**Searching crystals that contain silicon for a given mean nearest-neighbour distance**

We seek, among 10 crystals that contain silicon, a crystal whose mean nearest-neighbour distance is 1.927 Å, to within 0.020 Å. Candidates are calculated one after another with vdW-DF-cx in VASP 6.6.1. The mean atomic mass of every candidate is already known. The table lists it.

| candidate | structure | mean atomic mass (u) |
|---|---|---|
| HfTiSi2C4 | P3m1 | 41.32 |
| Si5Ge6Sn | Cm | 57.91 |
| Ti3MoSi2 | P-3m1 | 49.29 |
| GeSiC2 | P-4m2 | 31.18 |
| Si7Sn | Amm2 | 39.41 |
| SiSn | zinc blende | 73.40 |
| MnCoIrSi | F-43m | 83.54 |
| CoNi2Mo2Si4 | P3m1 | 53.40 |
| HfSi5Ge6 | Cm | 62.89 |
| V2CoNi2Si4 | P3m1 | 43.39 |

Earlier results for crystals that contain silicon show that those with a higher mean atomic mass mostly have a larger mean nearest-neighbour distance. This trend guides the choice of the next candidate.

For CoNi2Mo2Si4, the first candidate, the calculation yields 2.335 Å. This is too high, so a crystal with a lower mean atomic mass comes next. It is GeSiC2, with a mean atomic mass of 31.18 u, and it gives 1.925 Å. This lies within the tolerance. This crystal is the one that was sought.